# Finding the pressure that gives KMgF3 (cubic perovskite) the shortest interatomic distance we want

The question here is at which pressure the shortest interatomic distance of KMgF3 (cubic perovskite) reaches 2.047 Å, within 0.005 Å. We'll answer it with PBE calculations in the unnamed plane-wave code. We can only run it at -2, 0, 0.3, 0.7, 3, 5, 7.5 and 10 GPa, so those are the settings to pick from.

At 0 GPa, the result is 2.027 Å. So far the result is too low. The physics helps here: pressure usually brings the atoms closer together. Following that, we pick -2 GPa, which comes out at 2.049 Å. This is close enough to 2.047 Å, within the tolerance, so the search is done after two runs. Between the runs, exactly 2.047 Å would fall at approximately -1.818 GPa, by interpolation.